A target bulk modulus among crystals of space group P-6m2

Among 15 crystals of space group P-6m2, I look for one with a bulk modulus of 99.05 GPa, allowing 5.00 GPa either way. Each candidate is calculated separately with MACE-MPA-0 in MACE.

The table shows the mean nearest-neighbour distance of the candidates, taken from earlier calculations.

| candidate | mean nearest-neighbour distance (Å) |
|---|---|
| La2Se2S | 2.92 |
| ZrFe6SiGe5 | 2.48 |
| AlNi3Bi | 2.43 |
| VMoAs2 | 2.52 |
| Mg14InSb | 3.16 |
| Mn3Al3IrSn | 2.62 |
| ScGaIn2O6 | 2.06 |
| Zn3Au | 2.70 |
| MnFe7 | 2.41 |
| Y2ScAlO6 | 2.03 |
| HfTaGaCo3 | 2.52 |
| Ti4ZnPbC2 | 2.33 |
| HfCo6Si2Ge4 | 2.40 |
| MgZnO2 | 2.02 |
| Ga2CuSiN4 | 1.89 |

Within crystals of space group P-6m2, the earlier data show that a larger mean nearest-neighbour distance usually means a lower bulk modulus. This guides which crystal I look at next.

1. For Y2ScAlO6, the first crystal I calculate, the result is 149.71 GPa.
2. Too high, so the next candidate should have a larger mean nearest-neighbour distance. I pick HfCo6Si2Ge4, with 2.40 Å, which gives 183.06 GPa.
3. Contrary to the rule of thumb, HfCo6Si2Ge4 takes the value further from the target. Evidently the mean nearest-neighbour distance does not decide everything, and I continue. Since the value is too high, I choose a crystal with a larger mean nearest-neighbour distance, namely La2Se2S at 2.92 Å. Its result is 49.20 GPa.
4. A linear estimate based on the last two results points to a mean nearest-neighbour distance of about 2.73 Å. With 2.70 Å, Zn3Au is the closest candidate left. It gives 77.88 GPa.
5. Too low, so the next candidate should have a smaller mean nearest-neighbour distance. I pick HfTaGaCo3, with 2.52 Å, which gives 182.88 GPa.
6. A straight line through the last two results puts the target at a mean nearest-neighbour distance of about 2.66 Å. Of the crystals left, Mn3Al3IrSn comes nearest, with 2.62 Å, and it gives 102.12 GPa.

This candidate is the one I wanted, found after six runs.